Screening lead-doped crystals for a set value of substitution energy

The search concerns 9 lead-doped crystals. The aim is to find one with a substitution energy of 0.845 eV ± 0.200 eV, calculating the candidates one at a time with r2SCAN+SOC in the unnamed plane-wave code.

For each candidate, the distance to the site's neighbours is already available from previous calculations.

\begin{tabular}{lrrr}
\hline
candidate & crystal structure & defect & mean distance to neighbours (Å) \\
\hline
InRh & CsCl type & Pb-doped, cell of 32 atoms & 2.7798 \\
Ti2O3 & R-3c & Pb-doped, cell of 40 atoms & 2.4026 \\
ZnSnAs2 & I-42d & Pb-doped, cell of 32 atoms & 2.6972 \\
CdP2 & Pna2\_1 & Pb-doped, cell of 24 atoms & 2.5896 \\
Ga4InCu3O8 & Pmm2 & Pb-doped, cell of 32 atoms & 2.1990 \\
BaIn2O4 & P2\_1/m & Pb-doped, cell of 28 atoms & 2.3446 \\
AlCo & CsCl type & Pb-doped, cell of 32 atoms & 2.5354 \\
Ti3In & P6\_3/mmc & Pb-doped, cell of 24 atoms & 2.9628 \\
Al3Ni2 & P-3m1 & Pb-doped, cell of 30 atoms & 2.7830 \\
\hline
\end{tabular}

Among lead-doped crystals, a larger distance to the site's neighbours has mostly gone with a lower substitution energy in earlier results. The choice of candidates follows this.

The first candidate is Pb-doped ZnSnAs2. Its substitution energy comes out as 0.632 eV. A value below the target calls for a smaller distance to the site's neighbours. The choice is Pb-doped AlCo, whose distance to the site's neighbours is 2.5354 Å, and its result is 4.144 eV. To bring the value down, a candidate with a larger distance to the site's neighbours is taken: Pb-doped CdP2, at 2.5896 Å. The result is 1.746 eV. The search yields no result. By the rule of the search and the values obtained so far, the required distance to the site's neighbours is between 2.5896 Å and 2.6972 Å. The candidates not yet tried all fall outside this range. The closest value, 0.632 eV, belongs to Pb-doped ZnSnAs2.